InAlN2 (P3m1): finding the strain along [0001] under uniaxial stress that gives the wanted effective hole mass

Using PBEsol in the unnamed plane-wave code, I searched for the strain along [0001] under uniaxial stress at which InAlN2 (P3m1) has an effective hole mass of 0.49 mₑ, to within 0.01 mₑ. The available runs cover -3, -1.5, 0, +1.5 and +3 % and nothing in between.

The run at −1.5 % comes out at 0.44 mₑ. Since the result is too low and one point gives no direction, I add a run at 0 %. It gives 0.41 mₑ.

By a linear estimate from the last two runs, the target lies near −4.0 %. I run the closest available setting, −3 %, and get 0.49 mₑ. That is within the tolerance, so I ended the search here after three runs.

Below is the full set of runs mentioned above, from first to last.

| strain (%) | hole mass (mₑ) |
|---|---|
| −1.5 | 0.44 |
| 0 | 0.41 |
| −3 | 0.49 |